The aim is to find the biaxial strain in the (10-10) plane at which the density of TiCoO3 (R-3) reaches 4.68 g/cm³, within 0.02 g/cm³. This is determined with MACE-MPA-0 calculations in MACE. Runs are available at -3, -1.5, 0, +1.5 and +3 % and at no intermediate or further settings.

The first calculation is done at −1.5 % and gives 4.90 g/cm³. Because stretching a crystal usually lowers its density, a value that is too high indicates which side to search. The next setting was +1.5 %, and the result was 4.75 g/cm³.

Drawing a straight line through the last two points puts the target near +2.9 %. The run at +3 %, the nearest available setting, gives 4.67 g/cm³. This is within the tolerance, so the search ends after three runs.

All runs described above are summarised in the following table in chronological order.

\begin{tabular}{lr}
\hline
strain (\%) & density (g/cm³) \\
\hline
-1.5 & 4.90 \\
1.5 & 4.75 \\
3 & 4.67 \\
\hline
\end{tabular}